### Target band gap for La2Te2S (R-3m): search over biaxial strain in the (0001) plane

Calculations with r2SCAN+D3(BJ) in VASP 6.6.1 are used to determine the biaxial strain in the (0001) plane at which the band gap of La2Te2S (R-3m) equals 1.48 eV, within 0.02 eV. Runs can be performed at -3, -1.5, 0, +1.5 and +3 %, and at no other setting.

At 0 %, the first run yields 1.33 eV. Being too low, and with the direction not yet known from one run, the result calls for a second run at -1.5 %. This gives 1.23 eV.

The last change moved away from the target. The next run is therefore made at +1.5 %, in the opposite direction, and gives 1.41 eV. Linear estimation from the last two runs places the target near +2.7 %. The closest available setting, +3 %, gives 1.47 eV. The result agrees with the target of 1.48 eV within the tolerance, so no further runs were made.

All runs are collected in the following table in the order of execution.

```
strain (%)  band gap (eV)
0                    1.33
-1.5                 1.23
1.5                  1.41
3                    1.47
```